This section searches 12 crystals that contain sulfur for one with an effective hole mass of 0.432 mₑ. A deviation of 0.030 mₑ is allowed. Each candidate is calculated separately with revPBE in SIESTA 5.4.2. The crystal structures had been relaxed with PBEsol before these calculations. The next table shows one value per candidate. It is the band gap, taken from earlier calculations.

| candidate | structure | band gap (eV) |
|---|---|---|
| Hf2SN2 | P6_3/mmc | 0.9 |
| Pb4TeSe2S | P4mm | 0.4 |
| Y3AgTeSeS3 | P-6 | 1.7 |
| Zn2Pb2Te2SeS | P3m1 | 0.7 |
| B2CS | R3m | 1.0 |
| Zn2Cd2Te2SeS | P3m1 | 1.0 |
| Zn2Be2Te2SeS | P3m1 | 1.4 |
| KY3TeSeS3 | P-6 | 1.2 |
| CdPbS2O6 | Pm | 2.7 |
| La8Se3S3N4 | Pm | 1.1 |
| Pt4Se3S5 | Cm | 1.0 |
| ZrHf3S8 | Pmm2 | 0.7 |

We use a trend to guide the search. For crystals that contain sulfur, earlier results link a larger band gap to a larger effective hole mass in most cases.

1. The first crystal to be calculated is Pb4TeSe2S. It gives 0.207 mₑ.
2. The value lies below the target. A crystal with a larger band gap is therefore next. This is ZrHf3S8, at 0.7 eV. The result is 0.369 mₑ.
3. From the last two results, a straight line points to a band gap near 0.8 eV. Among those left, Hf2SN2 has the closest value, 0.9 eV. The calculation gives 0.423 mₑ.

This crystal meets the target. No further candidates need to be checked.